# The share of Te replaced by Se at which BiSbTe3 (R-3m) reaches the wanted volume per atom

We looked for the share of Te replaced by Se that brings the volume per atom of BiSbTe3 (R-3m) to 32.13 Å³, with a tolerance of 0.20 Å³, using PBE+D3(BJ) in VASP. The runs were limited to 0, 8.3, 58.3, 91.7 and 100 %, so no other settings were available to us.

The first run, at 100 %, gives 27.15 Å³.

The value from the first run, at the extreme setting, was too low. With only one direction left to go, we moved on to 91.7 %. This run gave 27.65 Å³.

The linear estimate from the last two runs is about 17.3 %. We used 8.3 %, the nearest available setting, which gives 32.08 Å³.

That is within the tolerance, so the search stops here.